The aim is to find the share of Ga replaced by In at which Ga3AlN4 (Pmc2_1) has a lattice parameter a of 3.335 Å, within 0.010 Å. The lattice parameter a is calculated with LDA in SIESTA 5.4.2. Calculations are available only at 0, 50, 83.3 and 100 %.

A first calculation at 50 % gives 3.250 Å. This falls short of the target. A second run at 83.3 % is needed to find the direction, and it gives 3.340 Å. This meets the target of 3.335 Å within the tolerance, and no further runs are needed.